Among 10 zinc-doped crystals, which one has a change in volume per atom of 1.447 %, within 0.090 %? Calculations with SevenNet-0+D3(BJ) in SevenNet check one candidate at a time. The table below gives the distance to the site's neighbours for each candidate. The values come from earlier calculations.

| candidate | crystal structure | defect | mean distance to neighbours (Å) |
|---|---|---|---|
| Al3Ga2InN6 | P3m1 | Zn-doped, cell of 36 atoms | 2.064 |
| AlGaIn2P4 | P3m1 | Zn-doped, cell of 32 atoms | 2.400 |
| ScInCu2O4 | P-3m1 | Zn-doped, −1% biaxial strain in the (0001) plane, cell of 32 atoms | 2.124 |
| Al2CdS4 | I-4 | Zn-doped, cell of 35 atoms | 2.333 |
| AlGa5P6 | P3m1 | Zn-doped, cell of 36 atoms | 2.359 |
| Al3GaO6 | R3 | Zn-doped, cell of 40 atoms | 2.093 |
| CaMgSi2O6 | C2/c | Zn-doped, cell of 40 atoms | 2.111 |
| MgIn4HgS8 | F-43m | Zn-doped, cell of 56 atoms | 2.353 |
| Ga4TeSe3 | P3m1 | Zn-doped, cell of 32 atoms | 2.577 |
| Cs2CuAuO2 | C2/m | Zn-doped, cell of 36 atoms | 1.821 |

For zinc-doped crystals, those with a larger distance to the site's neighbours mostly have a smaller change in volume per atom. This guides the choice.

Start with Zn-doped ScInCu2O4. The result is -0.820 %. That is too low. So a crystal with a smaller distance to the site's neighbours is next: Zn-doped Cs2CuAuO2, with 1.821 Å. It gives 1.407 %. This crystal matches the target. The search ends.